## Searching crystals that contain carbon for a target mean nearest-neighbour distance

Calculations with r2SCAN+D3(BJ)-ATM in the unnamed plane-wave code are run on one candidate at a time to find which of 8 crystals that contain carbon has a mean nearest-neighbour distance of 1.4208 Å, within 0.0300 Å. The known mean atomic masses of the candidates are given in the table that follows.

\begin{tabular}{lrr}
\hline
candidate & structure & mean atomic mass (u) \\
\hline
ZrTaC2 & P4/mmm & 74.05 \\
Zr3Mo3C2N4 & P-3m1 & 53.46 \\
Cd2AgCCl & P4/mmm & 76.03 \\
Ti3MoSi2C6 & C2 & 30.65 \\
CuH12C4N20Cl2 & P4nc & 12.17 \\
KSrCO3F & P-6m2 & 29.39 \\
Si2GeSnC2 & P3m1 & 45.26 \\
C4S3N5 & P-1 & 17.85 \\
\hline
\end{tabular}

Earlier results for crystals that contain carbon show that those with a higher mean atomic mass mostly have a larger mean nearest-neighbour distance, and this guided the choice of candidates.

A first calculation, for Zr3Mo3C2N4, returns 2.2404 Å. The result is too high. A crystal with a lower mean atomic mass is chosen next, namely CuH12C4N20Cl2, with 12.17 u, and the calculation gives 1.2297 Å. A straight line through the last two results puts the target at a mean atomic mass of about 19.98 u. Of the candidates left, C4S3N5 comes closest, with 17.85 u, and gives 1.4273 Å. With this the search ended, since this crystal meets the target of 1.4208 Å, after three runs in total.